At which strain along [110] under uniaxial stress does the uniaxial stress of Al2NiO4 (spinel) come to -3.6 GPa, within 0.3 GPa? I answered this with calculations using PET-OMat-S in UPET. Only -1.5, -0.75, +0.75 and +1.5 % can be used as settings.

The first run, at -0.75 %, gives -1.7 GPa.

The value so far is too high. Since more stretching needs more tensile stress, I moved to -1.5 %, which gave -3.5 GPa.

This falls within the tolerance, which ends the search after two runs.